On the biaxial strain in the (111) plane required for a chosen Young's modulus in MgO (rock salt)

The aim is to find the biaxial strain in the (111) plane at which MgO (rock salt) has a Young's modulus of 355 GPa, to within 3 GPa. Each run uses PBEsol in Quantum ESPRESSO. Calculations are available only at -3.6, -2.4, -1.2 and 0 %.

The first run, at 0 %, gives 296 GPa. A value too low at the extreme setting leaves settings on one side only. Of these, -2.4 % comes next. Its result is 335 GPa. The last two runs, joined by a straight line, meet the target near -3.6 %. Of the available settings, -3.6 % is closest. It gives 355 GPa. This is within the tolerance, and the search ends.

The table gives every run in order of execution.

```
strain (%),Young's modulus (GPa)
0,296
-2.4,335
-3.6,355
```